### Finding the pressure that gives Mg2Si (Fm-3m) a target volume per atom

We want to find the pressure at which Mg2Si (Fm-3m) has a volume per atom of 16.72 Å³, give or take 0.20 Å³. The runs use r2SCAN in the unnamed code. The settings available for a run are -1, 0, 0.9, 9, 15 and 22.5 GPa, and nothing in between.

The first run, at 0 GPa, gives 21.23 Å³. The result so far is too high. Since pressure lowers the volume per atom, the next run moves to 9 GPa, which gives 18.80 Å³. Going by a straight line through the two latest results, the target should be at roughly 16.70 GPa. So we take 15 GPa, the nearest available, and obtain 17.72 Å³. A straight line through the last two runs reaches the target at about 20.56 GPa. The nearest available setting is 22.5 GPa, which gives 16.68 Å³. The result falls within the tolerance, which completes the search.